This search covers 11 carbon-doped crystals. The target substitution energy is 3.0 eV, within 0.1 eV. Candidates are calculated one after the other with PBEsol in VASP 6.6.1.

The candidates and their change in volume per atom, as known from earlier calculations, are as follows.

| candidate | crystal structure | defect | change in volume (%) |
|---|---|---|---|
| GaInAs2 | R3m | C-doped, cell of 28 atoms | −4.56 |
| HfO2 | P4_2/mnm | C-doped, cell of 24 atoms | 1.64 |
| YScAlInN4 | Cm | C-doped, cell of 32 atoms | 1.04 |
| YSc2InN4 | I4/mmm | C-doped, cell of 32 atoms | 0.61 |
| HfTi3N2 | Amm2 | C-doped, cell of 24 atoms | 0.74 |
| MgSiN2 | Pna2_1 | C-doped, cell of 32 atoms | 1.29 |
| InB2AsP2 | I-4m2 | C-doped, cell of 30 atoms | −3.47 |
| ZrHf2N2 | R3m | C-doped, cell of 35 atoms | 0.36 |
| ZrHfTiN3 | Imm2 | C-doped, cell of 30 atoms | 0.52 |
| Li4NF | I4_1/a | C-doped, cell of 48 atoms | 1.70 |
| LiAgOs2O6 | R32 | C-doped, cell of 40 atoms | 0.90 |

Guide for the search: in earlier results for carbon-doped crystals, the substitution energy is mostly higher where the change in volume per atom is larger.

Start with C-doped ZrHf2N2. The run gives 1.9 eV. Too low. So the next candidate has a larger change in volume per atom. This is C-doped MgSiN2, at 1.29 %. Result: 4.4 eV. A straight line through the last two results puts the target at a change in volume per atom of about 0.77 %. Closest among those left is C-doped HfTi3N2 (0.74 %), which gives 2.2 eV. A straight line through the last two results puts the target at a change in volume per atom of about 0.94 %. Of the candidates left, C-doped LiAgOs2O6 comes nearest with 0.90 %, and it gives 3.5 eV. Result: no match found. The target was 3.0 eV. The search rule and the completed runs place the expected change in volume per atom between 0.74 % and 0.90 %. None of the remaining candidates falls in that interval. Closest value: 3.5 eV, for C-doped LiAgOs2O6.